Calculations with LDA in the unnamed code, one candidate at a time, are used to find which of 11 crystals that contain magnesium has a formation energy of -2.94 eV/atom, allowing 0.10 eV/atom.

The table below gathers the mean nearest-neighbour distance of each candidate, taken from earlier calculations.

\begin{tabular}{lrr}
\hline
candidate & structure & mean nearest-neighbour distance (Å) \\
\hline
MgNbAl2O6 & R32 & 1.8817 \\
MgSnTeS & R3m & 2.7939 \\
Mg4Bi2Se & P4/mmm & 2.8454 \\
Sr3MgFe2O6 & P4/mmm & 2.0723 \\
SrMg2 & P6\_3/mmc & 3.2701 \\
Mg3Zn5Te6Se2 & R3m & 2.5668 \\
Mg3Hg5Te6Se2 & R3m & 2.7189 \\
CaMgCo4O8 & Amm2 & 1.8988 \\
Sr3MgIrO6 & R-3c & 2.1238 \\
Mg5CdTe6 & C2 & 2.8638 \\
PrMg2Cu9 & P6\_3/mmc & 2.5126 \\
\hline
\end{tabular}

In earlier calculations on crystals that contain magnesium, a larger mean nearest-neighbour distance has mostly been accompanied by a higher formation energy, which gives the search a sensible direction.

The calculation begins with Sr3MgIrO6 and returns -2.63 eV/atom. That is too high, so the next candidate should have a smaller mean nearest-neighbour distance: Sr3MgFe2O6, with 2.0723 Å. It gives -2.42 eV/atom. Sr3MgFe2O6 breaks the rule of thumb by moving away from the target, so more than the mean nearest-neighbour distance must be at work. The search continues nonetheless. Being too high, the result points towards a smaller mean nearest-neighbour distance, so MgNbAl2O6 is tried next. Its mean nearest-neighbour distance is 1.8817 Å, and it yields -2.97 eV/atom. This is within the tolerance of the target value, so this crystal is the answer.